The pressure is adjusted until the volume per atom of W2MoS9 (Cmmm) lies within 0.030 Å³ of 26.619 Å³. Each run uses PET-OMAD-S as implemented in UPET. Runs could be carried out at 0, 0.5, 1 and 2 GPa and at no other setting.

The first run, at 0 GPa, gives 26.985 Å³. The value obtained so far was too high. It is known that pressure lowers the volume per atom. The next run therefore used 1 GPa, on the side this points to. It gave 26.624 Å³. The target was 26.619 Å³, and this result lies within the tolerance. The search therefore ends.